Matching a wanted density among crystals of space group P-6m2

I had 10 crystals of space group P-6m2 and wanted one with a density of 4.580 g/cm³, give or take 0.400 g/cm³. Using PET-MAD-S 1.6 in UPET, I calculated the density for one candidate after another.

I started from the known mean atomic mass of each candidate:

| candidate | mean atomic mass (u) |
|---|---|
| K3BrCl2 | 45 |
| ZnCdPF | 57 |
| Hf2CN | 96 |
| Cu3SbP | 69 |
| HfTaN2 | 97 |
| CuPd2Sb | 100 |
| BaLu2Zr | 145 |
| AlGaIn2S6 | 52 |
| SiSn | 73 |
| HfNbCN | 74 |

Earlier results offer a useful hint for crystals of space group P-6m2. Those with a higher mean atomic mass mostly also have a higher density, so I chose with that in mind.

I started with BaLu2Zr, which gives 7.825 g/cm³. Since the value is too high, I chose CuPd2Sb, with a mean atomic mass of 100 u, which is lower. The result is 9.151 g/cm³. Against the rule of thumb, the result for CuPd2Sb drifted away from the target. The mean atomic mass alone does not decide, and I went on. Since the value is too high, I chose SiSn, with a mean atomic mass of 73 u, which is lower. The result is 4.521 g/cm³. So this is the crystal the search was meant to find.